This entry determines, by calculations with PBEsol in GPAW, the share of Ru replaced by Mo that brings the density of RuGe (P2_13) to 9.25 g/cm³ within 0.05 g/cm³. Only the settings 0, 25, 50, 75 and 100 % may be used for the runs.

The search begins at 25 %, which gives 10.00 g/cm³. This is too high, and a single run cannot show which way to move, so a second run is made at 75 %. It gives 9.51 g/cm³.

Since the last step helped but fell short, the setting is taken further, to 100 %, where the result is 9.27 g/cm³. That result lies within the tolerance, and the search is complete.